# What thickness of a film with (001) faces gives AlN (rock salt) the electron affinity we are after

The question is simple: for which thickness of a film with (001) faces does the electron affinity of AlN (rock salt) come to 1.070 eV, within a margin of 0.010 eV? Calculations with r2SCAN in VASP 6.6.1 supply the answer. The crystal structures had already been relaxed with PBEsol before these calculations were made. Any answer has to come from a short list, since runs are available at 6.1, 8.1, 10.1 and 12.2 Å and nowhere in between.

The opening run is made at 8.1 Å and returns 1.177 eV. The result lies above the target. To learn which way to move, we need a second point, so the next run is at 12.2 Å. It comes out at 1.076 eV. That is within the tolerance, so the search stops here.